We calculate the volume per atom of HfTiBN (R3m) with PBE in VASP 6.6.1 at several values of the biaxial strain in the (0001) plane, and stop when it reaches 11.78 Å³ within 0.02 Å³. At present the workflow accepts just the settings -1, -0.5, 0, +0.5 and +1 %.

We begin with a run at 0 %, which gives 11.69 Å³.

The result so far is too low. Since stretching a crystal usually gives it more volume, the search moves to +1 %, which gives 11.85 Å³.

The last two runs define a straight line that meets the target at roughly +0.56 %. We take +0.5 %, the nearest available setting, and obtain 11.77 Å³.

This lies within the tolerance, and the search closes after three runs.